To find an ionisation energy of 4.1 eV, within 0.1 eV, among 10 films with (100) faces that contain nitrogen, we evaluate the candidates one at a time with PBE in Quantum ESPRESSO 7.5. The structures we use had previously been relaxed with a different method, PBEsol. Earlier calculations supply the band gap for all candidates, and the table below lists them.

| candidate | crystal structure | film | band gap (eV) |
|---|---|---|---|
| GaAlN2(100) | Pmn2_1 | 9.4 Å | 2.46 |
| ZnSiN2(100) | Pna2_1 | 13.1 Å | 2.12 |
| Si2Ge2AsN3O2(100) | – | 10 Å, As at the surface | 1.46 |
| YSc4N5(100) | C2/m | 9.3 Å | 0.64 |
| Si2Ge2SbN3O2(100) | – | 10 Å, Sb at the surface | 1.14 |
| NaLiAsPN4(100) | I-4 | 12.4 Å | 1.19 |
| SiGeN2O(100) | – | 10 Å, N at the surface | 2.92 |
| AlB2N3(100) | I-4m2 | 8.1 Å | 1.48 |
| ZnGeN2(100) | Pna2_1 | 8.2 Å | 1.20 |
| Si2CN4(100) | Aea2 | 13.8 Å | 3.77 |

Earlier results for films with (100) faces that contain nitrogen show that those with a larger band gap mostly have a higher ionisation energy, and this guides the choice of the next candidate. We begin with AlB2N3(100) and obtain 5.4 eV. Too high, so we pick a crystal with a smaller band gap. The choice is YSc4N5(100), at 0.64 eV, which gives 3.8 eV. A linear estimate calls for a band gap of about 0.80 eV. The nearest candidate still untried is Si2Ge2SbN3O2(100), at 1.14 eV, and its result is 4.5 eV. The search finds no crystal that meets the target. Its rule and the data collected so far limit the band gap of the wanted crystal to the range from 0.64 eV to 1.14 eV, but the list of untried candidates contains none in that range. YSc4N5(100) gives the nearest value, 3.8 eV.